For Nb6PdPt (P4/mmm), I searched for the biaxial strain in the (110) plane that gives an in-plane stress of −2.8 GPa within 0.3 GPa, using PBE in VASP 6.6.1. There are no runs outside -1, -0.5, +0.5 and +1 %, so intermediate settings cannot be checked.

A first run at +1 % yields 2.7 GPa. The last value is too high, and more stretching needs more tensile stress. The next setting is therefore −0.5 %, with a result of −1.4 GPa. Fitting a line through the last two results puts the target near −1.01 %. I ran the nearest setting, −1 %: −2.7 GPa. The target was −2.8 GPa, and this result is within the tolerance, which ends the search.